Search over share of W replaced by Mo for a target maximum zone-centre vibration frequency of WO3 (P6/mmm)

Target: a maximum zone-centre vibration frequency of 944.69 cm⁻¹ (tolerance 3.00 cm⁻¹) for WO3 (P6/mmm), to be reached by adjusting the share of W replaced by Mo. Method PET-OMAD-S, code UPET. The available settings are 0, 33.3, 66.7 and 100 %, and runs at any other setting are not possible.

Run 1, at 0 %: 960.73 cm⁻¹. Too high at the extreme setting, so the next run moves inward. At 66.7 % the result is 928.49 cm⁻¹. A linear estimate from the last two runs puts the target near 33 %. The next run is at 33.3 %, the closest setting available, and gives 946.27 cm⁻¹. This is within the tolerance, and the search ends after three runs.